**Tuning Ti3NbO8 (C2/m) to a target density by way of the share of Ti replaced by Ta**

This search looks for the share of Ti replaced by Ta that brings the density of Ti3NbO8 (C2/m) to 8.69 g/cm³, within 0.20 g/cm³, using MACE-MPA-0 in MACE. The settings open to us are limited to 0, 33.3, 66.7 and 100 %.

A first calculation at 66.7 % yields 7.38 g/cm³. The value is below the target. A single run says nothing about direction, so 33.3 % is tried as well and gives 6.00 g/cm³.

Following a straight line through the last two runs, about 98 % should hit the target. At 100 %, the nearest setting available, the result is 8.76 g/cm³. The search ends with this run, as the result lies within the tolerance.